A screen of crystals of space group P3m1 that contain oxygen for a target density

The question here is which of 11 crystals of space group P3m1 that contain oxygen has a density of 6.544 g/cm³ to within 0.200 g/cm³. We calculate the density candidate by candidate with r2SCAN, using VASP 6.6.1.

The table below gives the mean atomic mass of each candidate, which is known beforehand.

| candidate | mean atomic mass (u) |
|---|---|
| LuYO3 | 62.4 |
| La2LuYO6 | 63.8 |
| GdLuO3 | 76.0 |
| TiSi2GeO8 | 25.4 |
| ZrSi2GeO8 | 29.0 |
| Zn2CdCuO4 | 46.3 |
| HfSi2GeO8 | 36.3 |
| SiSn3O8 | 42.7 |
| Mg3ZnO4 | 25.3 |
| Mg7CdO8 | 25.7 |
| Ba3SrTaNbO9 | 61.2 |

For crystals of space group P3m1 that contain oxygen, earlier results indicate that the density is mostly higher where the mean atomic mass is higher. We rely on this when choosing candidates. For GdLuO3, the first candidate, we obtain 9.355 g/cm³. To bring the result down, we pick a crystal with a lower mean atomic mass, namely Ba3SrTaNbO9 (61.2 u), and obtain 6.492 g/cm³. This is close enough to 6.544 g/cm³ to satisfy the tolerance, and we take this crystal as the result.